At which biaxial strain in the (0001) plane does the volume per atom of MoTe2 (P6_3/mmc) come to 25.894 Å³, within 0.040 Å³? This was determined from rev-vdW-DF2 calculations in Quantum ESPRESSO. Within this study, runs can be made at -0.75, 0, +0.75 and +1.5 % and at no other setting.

A first calculation at 0 % results in 25.659 Å³. At this stage the result was too low. It is known that stretching a crystal usually gives it more volume, so +1.5 % was chosen next, giving 26.219 Å³.

From a straight line through the two most recent points, the target lies at roughly +0.63 %. At +0.75 %, the closest setting available, we obtain 25.921 Å³. This lies within the tolerance, and the search for 25.894 Å³ ended after three runs.